To find the crystal among 9 crystals of two elements whose band gap is 2.42 eV, within 0.20 eV, the candidates were calculated one by one with the unnamed code at the r2SCAN+rVV10 level. Since the mean atomic mass is already available for every candidate, it is given in the following table.

```
candidate,mean atomic mass (u)
BN (P6_3/mmc),12
GaN (rock salt),42
Ga2O3 (Cmcm),37
CaF2 (fluorite),26
CdS (P6_3mc),72
Li2O (antifluorite),10
MgO (Pm-3n),20
BeS (zinc blende),21
Li2Se (antifluorite),31
```

The choice of candidates was guided by earlier results for crystals of two elements, which show that those with a higher mean atomic mass mostly have a smaller band gap. The first candidate is CdS, whose band gap comes out as 1.56 eV. As this is too low, a crystal with a lower mean atomic mass was needed, so GaN (mean atomic mass of 42 u) came next and gave 1.20 eV. The value for GaN moved away from the target instead of toward it, so the mean atomic mass is not the whole story, and further candidates were tried. Because the last result is too low, Li2Se was taken next, as its mean atomic mass of 31 u is lower, and the calculation gives 3.40 eV. The last two results give a straight line that reaches the target at a mean atomic mass of roughly 36 u, and Ga2O3, whose mean atomic mass of 37 u is nearest among those left, gives 2.35 eV. This meets the target of 2.42 eV within the tolerance, so the search ends with this crystal after four runs.